I wanted one of 12 point defects in crystals that contain aluminium with a substitution energy of 1.23 eV, within 0.10 eV. The candidates were calculated one by one with MACE-MPA-0 in MACE.

Earlier calculations give the following distance to the site's neighbours for the candidates:

| candidate | crystal structure | defect | mean distance to neighbours (Å) |
|---|---|---|---|
| AlIn5As6 | Cm | P-doped, cell of 24 atoms | 2.5586 |
| AlAgHg2S4 | I-42m | Cd-doped, cell of 40 atoms | 2.6056 |
| AlGaW2B2 | Amm2 | Ge-doped, cell of 30 atoms | 2.3151 |
| Al3Pt2 | P-3m1 | Zn-doped, cell of 45 atoms | 2.8215 |
| Al2InAsP2 | P3m1 | Te-doped, cell of 54 atoms | 2.7518 |
| Nb2AlC | P6_3/mmc | Ge-doped, cell of 32 atoms | 2.9837 |
| GaAlN2 | R3m | Zn-doped, cell of 28 atoms | 2.0247 |
| AlInCdO4 | Imma | N-doped, cell of 28 atoms | 2.0956 |
| ScAl2GaAs4 | I4/mmm | C-doped, cell of 32 atoms | 2.2868 |
| Al5Cu | P-3m1 | Au-doped, cell of 24 atoms | 2.7707 |
| Zn3AlInO6 | R3m | Tl-doped, cell of 44 atoms | 2.1996 |
| Al6Co | I4/mmm | Mn-doped, cell of 35 atoms | 2.4997 |

Looking at earlier results for point defects in crystals that contain aluminium, those with a larger distance to the site's neighbours tend to have a lower substitution energy. I used that to pick candidates.

Cd-doped AlAgHg2S4 comes first, at -0.45 eV.

Since the result is below the target, I picked a crystal with a smaller distance to the site's neighbours, Tl-doped Zn3AlInO6 with 2.1996 Å, and got 2.46 eV.

From the last two results, a linear estimate gives a distance to the site's neighbours of about 2.3712 Å. Of the remaining crystals, Ge-doped AlGaW2B2 is nearest with 2.3151 Å. Its result is 1.21 eV.

This crystal fits 1.23 eV, which means the search is over after three runs.